Search over isotropic strain for a target width of the top valence band in AgCl (rock salt)

The target is a width of the top valence band of 2.18 eV for AgCl (rock salt), with a tolerance of 0.04 eV. We vary the isotropic strain and compute each setting with PBEsol in the unnamed code. Runs are possible only at -3, -2, -1.5, -1, -0.5, 0, +1, +1.5, +2 and +3 %, and the search therefore stays within this set.

We start at 0 % and obtain 2.56 eV. The result exceeds the target. We test -2 % to learn which way the value moves and get 2.82 eV. The last two runs define a line that meets the target at roughly +2.92 %. We take the nearest setting, +3 %, and get 2.19 eV. The value falls within the tolerance. We stop the search.